Objective: identify which of 11 point defects in crystals that contain aluminium has a defect formation energy of −3.7 eV, within 0.1 eV. The defect formation energy is calculated for one candidate at a time with r2SCAN+SOC in the unnamed plane-wave code.

The candidates and their maximum shift of a host atom, as obtained in earlier calculations:

| candidate | crystal structure | defect | max. shift of a host atom (Å) |
|---|---|---|---|
| Ti4Al5Ag | P4/mmm | Ti vacancy (site 2 of 2), cell of 39 atoms | 0.101 |
| Ti3Al2Mo | P-3m1 | Ti-on-Mo antisite, cell of 54 atoms | 0.035 |
| Zr3AlIn2 | P4/mmm | H interstitial, cell of 25 atoms | 0.120 |
| AlRu | CsCl type | Al vacancy, cell of 31 atoms | 0.076 |
| Sr3NbAl2O9 | P-3m1 | Nb-on-Al antisite, cell of 45 atoms | 0.129 |
| La3AlO | Pm-3m | H interstitial, cell of 41 atoms | 0.108 |
| Al3Rh2Ru | P4/mmm | H interstitial, cell of 25 atoms | 0.112 |
| Al4Co2CuRu | I4/mmm | Cu-on-Ru antisite, cell of 32 atoms | 0.020 |
| Ti4Al2WC3 | R3m | Al-on-W antisite, cell of 40 atoms | 0.038 |
| Al3Ru4Mo | I4/mmm | Ru-on-Mo antisite, cell of 32 atoms | 0.012 |
| Al2WMo5 | P-4m2 | W vacancy, cell of 31 atoms | 0.090 |

Among point defects in crystals that contain aluminium, a larger maximum shift of a host atom has mostly gone with a lower defect formation energy in earlier results. The next candidate is chosen on this basis. The first candidate is the H interstitial in Al3Rh2Ru. Its defect formation energy is 0.5 eV. The value is too high. The Nb-on-Al antisite in Sr3NbAl2O9, with its larger maximum shift of a host atom of 0.129 Å, is calculated next and yields −3.8 eV. The value lies within the tolerance around the target of −3.7 eV, so this crystal is the one sought.